## Pressure needed to reach a target lattice parameter a for Ni3Cu3Sn2 (R-3m)

Sought here is the pressure that gives Ni3Cu3Sn2 (R-3m) a lattice parameter a of 4.2024 Å within 0.0040 Å. The values come from PBE in VASP. At settings other than 0, 2.5, 5, 7.5 and 10 GPa, no runs can be done.

First run: 0 GPa, giving 4.2502 Å. Next is 5 GPa, chosen because pressure usually shortens the lattice parameters and the value so far is too high. It gives 4.2043 Å. The target of 4.2024 Å is met within the tolerance, and the search is complete after two runs.